Biaxial strain in the (0001) plane needed to reach a target strain normal to the plane in CuAu5Sn6 (P-3m1)

We look for the biaxial strain in the (0001) plane at which the strain normal to the plane of CuAu5Sn6 (P-3m1) equals 2.495 %, allowing a tolerance of 0.200 %. The answer comes from calculations with SevenNet-l3i5 in SevenNet 0.13.0. The data set covers the settings -1.6, -0.8, +0.8 and +1.6 % and no others.

A first calculation at -0.8 % yields 1.211 %.

Because a crystal that is stretched in a plane usually gets thinner across it, a result that is too low tells us which side to search on. The next run uses -1.6 % and gives 2.433 %.

The value is within the tolerance, which completes the search after two runs.